Ga5CuSe8 (P-42m): finding the right strain along [110] under uniaxial stress for a target volume per atom

Take Ga5CuSe8 (P-42m). Which strain along [110] under uniaxial stress gives it a volume per atom of 22.25 Å³, to within 0.02 Å³? We'll find out by running LDA in CP2K 2026.2. We can't pick any setting we like. We can run at -3.6, -2.4, -1.2 and 0 %, and only there.

Let's begin at 0 %. We get 22.71 Å³.

Right now we are too high. Here is the physics: stretching a crystal usually gives it more volume. That points to -2.4 %. The result is 22.41 Å³.

Draw a straight line through the last two runs. It hits the target at about -3.7 %. The nearest setting we can use is -3.6 %. There we get 22.25 Å³.

Close enough to 22.25 Å³. We can stop.